The question is which of 9 crystals of space group R-3m has a band gap of 3.267 eV, within 0.080 eV. The band gap is calculated for one candidate at a time with HSE06@PBE in GPAW. Prior to these calculations, the structures were relaxed with PBE.

Known values of mean atomic mass for all candidates are given in the following table.

| candidate | mean atomic mass (u) |
|---|---|
| LaYN2 | 64 |
| MgCdS2 | 50 |
| NaBiO2 | 66 |
| SiCO4 | 17 |
| SrSnSe2 | 91 |
| KBiO2 | 70 |
| SrZrN2 | 52 |
| LiBiO2 | 62 |
| SiGe5N8 | 36 |

Among crystals of space group R-3m, a higher mean atomic mass has mostly been found together with a smaller band gap in earlier results. The choice of the next candidate was guided by this.

First, MgCdS2 is tried, giving 2.333 eV. Since the value is too low, a lower mean atomic mass is looked for. SiGe5N8 (36 u) is chosen and gives 3.255 eV. This crystal is therefore the one that was sought, and the search ends after two runs.